We sought the pressure at which the lattice parameter a of Ti3Cu5IrW (Amm2) reaches 4.2979 Å, within 0.0030 Å, using LDA calculations in SIESTA 5.4.2. No setting other than 0, 2, 4, 6 and 8 GPa is accessible to the calculations.

A first calculation at 0 GPa yielded 4.3460 Å. So far the result is too high. It is known that pressure usually shortens the lattice parameters. The search therefore moves to 4 GPa. There the value is 4.3135 Å.

The last two runs define a straight line that meets the target at roughly 5.9 GPa. The nearest setting we could use was 6 GPa, and it gave 4.2980 Å. This meets the tolerance. In total, the search required three runs.